The question was at which biaxial strain in the (110) plane HfRu (CsCl type) would have a density of 14.193 g/cm³, to within 0.020 g/cm³. Calculations with PBEsol in SIESTA were used to answer it. Because runs were possible at -3, -2, -1 and 0 % only, the search was restricted to this set of settings.

At 0 %, the first calculation gave 14.023 g/cm³. At this point the value was too low. From physics, stretching a crystal usually lowers its density. Following this, -1 % was run next and gave 14.184 g/cm³. As this was close enough to 14.193 g/cm³, the search was finished.